The task is to find which of 9 crystals that contain iron has a density of states near the Fermi level of 0.41 states/eV per atom, within 0.02 states/eV per atom. The density of states near the Fermi level is calculated for one candidate at a time with PBEsol in Quantum ESPRESSO. We did not relax the structures with the same method: that step was done with PBE.

The following table gives the known mean atomic mass of each candidate.

```
candidate  structure  mean atomic mass (u)
CaFeCoBi2      I-4m2                 114.6
MnFeNiPd        Pmmm                  69.0
KFe2As2       I4/mmm                  60.1
FeRuBi2O6         R3                  67.1
Fe2Co2Au3       I4mm                 117.2
FeCoNi2B4         Pm                  34.4
Fe3Ni5          Pmm2                  57.6
VFeCoGe        F-43m                  59.6
Mn2FeSnC      P4/mmm                  59.3
```

In earlier results for crystals that contain iron, the density of states near the Fermi level has mostly been higher where the mean atomic mass is higher, so the mean atomic mass serves as a guide for picking candidates.

The search begins with KFe2As2, whose density of states near the Fermi level is 0.86 states/eV per atom. Since the value is too high, we pick FeCoNi2B4, whose mean atomic mass is lower at 34.4 u. The calculation gives 0.41 states/eV per atom. This crystal therefore meets the target of 0.41 states/eV per atom, and the search is complete after two runs.